### Lattice parameter c of GeO2 (rutile) as a function of share of Ge replaced by In

Target: lattice parameter c of GeO2 (rutile) at 2.888 Å ± 0.006 Å. Variable: share of Ge replaced by In. Method PBEsol, program Quantum ESPRESSO 7.5. Runs are available only at 0, 6.25, 12.5 and 25 %.

First run at 25 % gives 2.998 Å. Result of the first run is above the target. That run already sat at the limit of the range, so the search can only move one way. 6.25 % gives 2.912 Å.

A line through the last two results gives about 1.0 %. Nearest setting is 0 %, result 2.885 Å. This is within the tolerance around the target of 2.888 Å, so the search ends here after three runs.